We want to know the biaxial strain in the (100) plane for which the volume per atom of ZrTi3Se8 (P-4m2) comes to 23.780 Å³ within 0.080 Å³. Calculations with GFN1-xTB, carried out in tblite, will tell us. The calculations in this exercise can only be run at the following settings: -2, -1, 0, +1 and +2 %.

We begin with a run at 0 %, which gives 22.969 Å³.

Since the value is too low and stretching a crystal usually gives it more volume, there is no need to test settings on the other side. The next run, at +2 %, produces 23.728 Å³.

This lies within the tolerance of the target, so the search ends here.